The question is at which share of Ge replaced by C the lattice parameter a of Ge (diamond) reaches 5.24 Å, within 0.10 Å. I answered it with PBE calculations in GPAW 26.7.0. The calculations can only be done at 0, 25, 50 and 100 %. Any answer has to come from that set.

Starting at 0 %, the result is 5.77 Å. That first value was too high, and because it came from the setting at the edge of the range, there's just one direction left to try. 25 % came next and gave 5.20 Å. Good enough, as it's inside the tolerance, and the search ends there.